Screening crystals of three elements to match a target density of states near the Fermi level

Which of 9 crystals of three elements had a density of states near the Fermi level of 0.42 states/eV per atom, within 0.01 states/eV per atom? To find out, we calculated the density of states near the Fermi level of one candidate at a time, using RPBE in VASP 6.6.1. As a first step, done beforehand, the crystal structures had been relaxed with LDA. We already had the mean atomic mass of all candidates, as shown in the table below.

| candidate | structure | mean atomic mass (u) |
|---|---|---|
| MnNiP | P-62m | 48 |
| Cu3PdAs2 | P-4m2 | 74 |
| Cu3AuAs2 | P-4m2 | 90 |
| Cu3Ag3Sn2 | Pmm2 | 94 |
| Ta2VC3 | Immm | 75 |
| ZrHfN2 | P-6m2 | 74 |
| LaPd2As2 | I4/mmm | 100 |
| HfVN2 | P-6m2 | 64 |
| Al2CoCu | P4/mmm | 44 |

Among crystals of three elements, a higher mean atomic mass had mostly gone together with a lower density of states near the Fermi level in earlier results. This pattern helped us decide which candidate to try.

The search started with MnNiP. The calculation gave 0.58 states/eV per atom. The result was above the target. We therefore picked Ta2VC3, with a higher mean atomic mass of 75 u, and got 0.41 states/eV per atom. The value lay within the tolerance, so this crystal was the one, and the search was complete after two runs.